PBEsol calculations in SIESTA are run on 9 crystals of three elements, one at a time, until one shows an elastic constant C13 of 26.3 GPa within 3.0 GPa. Known volumes per atom from earlier calculations, one per candidate:

| candidate | volume per atom (Å³) |
|---|---|
| LiGaSe2 (I-42d) | 23.41 |
| YInN2 (P4/mmm) | 13.70 |
| K2MgF4 (I4/mmm) | 14.69 |
| CdSnAs2 (I-42d) | 28.53 |
| YAlN2 (R-3m) | 11.37 |
| YAlN2 (P4/mmm) | 12.01 |
| GaInSe2 (P4/mmm) | 23.23 |
| Sr5AlIn4 (P4/mmm) | 31.99 |
| InCuTe2 (P3m1) | 30.19 |

The choice follows a trend from earlier results for crystals of three elements: where the volume per atom is larger, the elastic constant C13 is mostly lower. CdSnAs2 is calculated first and gives 47.5 GPa. This is too high, so the next candidate has a larger volume per atom: Sr5AlIn4, at 31.99 Å³. It gives 26.1 GPa. This crystal is the one that was looked for, so the search ends after two runs.